## Finding the biaxial strain in the (010) plane that gives TiNbCo4 (Pmma) a wanted net spin moment per atom

The question is which biaxial strain in the (010) plane gives TiNbCo4 (Pmma) a net spin moment per atom of 0.18 μB, allowing a deviation of 0.01 μB. I answer it with VASP 6.6.1, at the PBE level. The structures used here had been relaxed beforehand with PBEsol, not with the method of the calculations themselves. I can only run calculations at the following settings: 0, +0.8, +1.6 and +2.4 %.

I start at 0 % and obtain 0.13 μB. I began at an extreme setting, and the value came out too low. That leaves the settings on a single side, and of these I take +0.8 % next. The result is 0.18 μB. The result falls inside the tolerance, and I stop the search at this point.